Goal: find, among 12 films that contain tin, one with a work function of 4.98 eV (±0.04 eV). Each candidate is calculated in turn with PBE in the unnamed plane-wave code.

The mean nearest-neighbour distance of every candidate is already known from previous calculations:

| candidate | crystal structure | film | mean nearest-neighbour distance (Å) |
|---|---|---|---|
| CuAuSnBi(11-20) | P3m1 | 6.7 Å | 2.707 |
| SnBi2(11-20) | – | 14 Å, Sn at the surface | 3.051 |
| InSn(010) | Cmme | 4.6 Å | 3.164 |
| ZnSnN2(100) | Pca2_1 | 14.8 Å | 2.022 |
| SiSnC2(10-10) | P6_3mc | 14.5 Å | 1.944 |
| NiCuAgSn(110) | – | 9 Å, Sn at the surface | 2.631 |
| AuPdSnPb(11-20) | – | 8 Å, Pb at the surface | 2.770 |
| Ni2Cu2Ag2AuSn(110) | – | 9 Å, Au at the surface | 2.600 |
| SnPb4S5(100) | I4/mmm | 6.3 Å | 2.748 |
| Ru4Si2GeSn(100) | – | 10 Å, Sn at the surface | 2.459 |
| Si6Ge2SnC3(010) | Cm | 16.2 Å | 2.043 |
| W3Si3Ge2Sn(110) | – | 14 Å, Sn at the surface | 2.609 |

Going by past results for films that contain tin, those with a larger mean nearest-neighbour distance mostly show a smaller work function, and the candidate is chosen accordingly. First up: Si6Ge2SnC3(010), giving 4.74 eV. Fell short. Next, SiSnC2(10-10), whose mean nearest-neighbour distance is smaller at 1.944 Å, gives 4.98 eV. This crystal fits, so the search stops.